Candidates for a given density among crystals that contain iron

It is to be found which of 12 crystals that contain iron reaches a density of 8.519 g/cm³ to within 0.100 g/cm³. For this, EAM calculations in LAMMPS are run on one candidate at a time.

The following table gives the mean atomic mass, already known, for each candidate.

```
candidate     structure  mean atomic mass (u)
Fe9NiPdPt          Amm2                 71.90
FePd          CsCl type                 81.13
FePd9             P-6m2                101.36
Fe4Ni              I4/m                 56.41
Fe8Co4NiPd3        Pmm2                 66.28
Fe3W         Cu3Au type                 87.84
FeCo2Ni3           C2/m                 58.30
Fe3CoNi4Pt4        Pmm2                103.46
FeCoNiPd           Pmm2                 69.97
FePd3              Cmmm                 93.78
FeCo2            I4/mmm                 57.90
FeCo3Ni3Pt         Pmm2                 75.48
```

In choosing candidates, use is made of earlier results for crystals that contain iron, in which a higher density was mostly found where the mean atomic mass was higher. A first calculation was made for FeCo3Ni3Pt, giving 11.050 g/cm³. The last result lies above the target, which points to a crystal with a lower mean atomic mass. Fe4Ni, at 56.41 u, produces 8.025 g/cm³. The linear estimate based on the last two results is a mean atomic mass of about 59.52 u. Since FeCo2Ni3, with 58.30 u, comes nearest among the remaining candidates, it was chosen, and 8.736 g/cm³ was found. That is too high, so the next candidate should have a lower mean atomic mass: FeCo2, with a mean atomic mass of 57.90 u. It gives 8.529 g/cm³. The target of 8.519 g/cm³ is met by this crystal, so the search is ended here.